Which of these 8 crystals of three elements has a maximum lasting d-shell moment of 3.940 μB, within 0.200 μB? To find out, we calculate the maximum lasting d-shell moment candidate by candidate, with PBEsol+DMFT in w2dynamics. The crystal structures used here had been relaxed beforehand with r2SCAN. The DMFT results are for the paramagnetic state at 600 K.

From earlier calculations, the maximum instantaneous d-shell moment of each candidate is already known. The values are listed below.

| candidate | structure | max. instantaneous moment of a d shell (μB) |
|---|---|---|
| Sc3MnS4 | Pm-3m | 3.998 |
| ZrRu2Si2 | I4/mmm | 1.417 |
| AlGaNi2 | Heusler | 0.941 |
| MgFe3O4 | Pm-3m | 3.863 |
| MgTiSe3 | R-3 | 1.440 |
| Al2W5Mo | P-4m2 | 1.730 |
| HfTiIr6 | Fm-3m | 1.562 |
| Ti5SeS3 | Cm | 1.636 |

Among crystals of three elements, a larger maximum instantaneous d-shell moment has mostly gone together with a larger maximum lasting d-shell moment in earlier results. This helps us decide which candidate to try next.

For Ti5SeS3, the first crystal we calculate, the maximum lasting d-shell moment is 0.225 μB.

Since the value is too low, the next candidate should have a larger maximum instantaneous d-shell moment. We take MgFe3O4, with 3.863 μB, which gives 3.843 μB.

This crystal is the one we were looking for, so the search ends here.